This search concerns Hf2TiN3 (Immm). We want the thickness of a film with (001) faces at which its density of states near the Fermi level is 0.51 states/eV per atom, within 0.01 states/eV per atom. All runs use PBEsol in GPAW. The available settings are 4.7, 9.4, 14 and 18.7 Å. No other values can be used.

At 4.7 Å, the first run gives 0.74 states/eV per atom. Our first run took an end setting. The value came out too high. So we can only move in one direction. We try 14 Å and get 0.51 states/eV per atom. This is within the tolerance, so the search ends.